Which of 10 crystals of two elements has a shear modulus of 22.90 GPa, to within 2.00 GPa? The shear modulus is calculated for one candidate at a time, with rev-vdW-DF2 in Quantum ESPRESSO.

The following table gives the mean nearest-neighbour distance for each candidate, as found in earlier calculations.

| candidate | structure | mean nearest-neighbour distance (Å) |
|---|---|---|
| BSb | P-6m2 | 2.151 |
| SnI4 | P-43m | 2.714 |
| GeS | Pnma | 2.462 |
| BN | R3m | 1.450 |
| PdO2 | CdI2 type | 2.034 |
| PI3 | P6_3 | 2.516 |
| BeCl2 | Ibam | 2.036 |
| TlCl | Cmcm | 3.009 |
| SiH | P-3m1 | 1.505 |
| GeH | P-3m1 | 1.549 |

For crystals of two elements, previous calculations suggest that as the mean nearest-neighbour distance rises, the shear modulus tends to fall. We choose the next candidate on that basis. The first candidate is BSb, whose shear modulus comes out at 29.50 GPa. Since the value is too high, we try GeS, whose mean nearest-neighbour distance is larger at 2.462 Å. The result is 23.90 GPa. This is the crystal we were looking for, so the search stops here.